# Volume per atom of MgTe (wurtzite) as a function of biaxial strain in the plane normal to [001]

The question is which biaxial strain in the plane normal to [001] brings the volume per atom of MgTe (wurtzite) to 31.45 Å³, with a tolerance of 0.05 Å³. It is answered with LDA calculations in the unnamed plane-wave code. Results can be obtained for -3, -2.4, -1.2 and 0 %, and for no setting in between or beyond.

A first run at −1.2 % yields 31.88 Å³. The next run uses −3 % and gives 31.22 Å³. It was chosen because the value so far is too high and stretching a crystal usually gives it more volume.

A straight line through the last two runs reaches the target at about −2.37 %. The nearest available setting is −2.4 %, which gives 31.44 Å³. The value falls inside the tolerance, which ends the search.